**Searching crystals of space group C222 for the desired band gap**

The aim here is to find which of 11 crystals of space group C222 has a band gap of 4.279 eV within 0.200 eV, calculating the band gap with LDA in CP2K 2026.2 for one candidate at a time. For each candidate, the mean nearest-neighbour distance is already known from previous calculations and is shown below.

| candidate | mean nearest-neighbour distance (Å) |
|---|---|
| GeC2O6 | 1.411 |
| In6SbAsP4 | 2.568 |
| TiSi2O6 | 1.628 |
| Ti2GeO6 | 1.747 |
| Y2Sc5GaN8 | 2.220 |
| SiSn | 2.650 |
| AlGaIn4As2P4 | 2.467 |
| TiMo2Si6 | 2.494 |
| Al6AsP5 | 2.358 |
| ZrTi3Si8 | 2.521 |
| Al5InAs6 | 2.451 |

Since earlier results for crystals of space group C222 mostly pair a larger mean nearest-neighbour distance with a smaller band gap, candidates were chosen with this in mind.

For In6SbAsP4, the first candidate, the calculated band gap is 0.000 eV. As the result falls short of the target, TiSi2O6, with a smaller mean nearest-neighbour distance of 1.628 Å, is calculated next and gives 4.252 eV. This crystal meets the target within the tolerance and ends the search.